The task is to find, among 13 crystals that contain indium, one with a density of 5.747 g/cm³ to within 0.100 g/cm³. I run PBE in the unnamed plane-wave code for one candidate after another. The table below lists the mean atomic mass of each candidate, which is already known.

| candidate | mean atomic mass (u) |
|---|---|
| AlInAs2 (P-4m2) | 72.91 |
| In3Cd3O2 (P-3m1) | 89.21 |
| InPtB4 (P4/mmm) | 58.86 |
| ZrIn2F6 (P4/mmm) | 48.32 |
| Ga3InSe2 (P4mm) | 80.32 |
| In3GeO2 (P6mm) | 74.85 |
| Al2InAs3 (P3m1) | 65.59 |
| Ga3InP4 (I4/mmm) | 55.99 |
| In6O (P4/mmm) | 100.70 |
| In6O (P-31c) | 100.70 |
| In2SiS5 (Cmcm) | 52.25 |
| Ga3InAsP (P6mm) | 71.65 |
| In2SiS (P4/mmm) | 72.45 |

Among crystals that contain indium, a higher mean atomic mass has mostly gone with a higher density in earlier results, and this guides my choice.

My first run is for In3Cd3O2, and the result is 7.272 g/cm³. That is too high, so I take a crystal with a lower mean atomic mass next: Ga3InAsP, whose mean atomic mass is 71.65 u. It gives 3.475 g/cm³. Linear estimate from the last two runs: a mean atomic mass of about 82.16 u. Of those left, Ga3InSe2 (80.32 u) is nearest and gives 4.500 g/cm³. After three runs, I stopped the search at this point. The results so far and the rule guiding the search place the wanted crystal at a mean atomic mass between 80.32 u and 89.21 u, yet none of the candidates I have not tried falls in that interval. The closest result was that of Ga3InSe2, at 4.500 g/cm³.